The question here is what strain along [110] under uniaxial stress brings the band gap of SiGe (I-4m2) to 0.36 eV, to within 0.01 eV. Calculations with PBEsol in VASP 6.6.1 answer it. Calculations were possible at 0, +1, +2 and +3 %, and at no other settings.

At +1 % the result is 0.30 eV. Below target. To see which way to go, the next run is at +3 %, with 0.19 eV. Drawing a straight line through the last two results puts the target near −0.1 %. I ran the nearest setting, 0 %, and got 0.36 eV. Good enough. The search ends here, after three runs in total.

Here are all the runs described above, in the order they were made.

| strain (%) | band gap (eV) |
|---|---|
| 1 | 0.30 |
| 3 | 0.19 |
| 0 | 0.36 |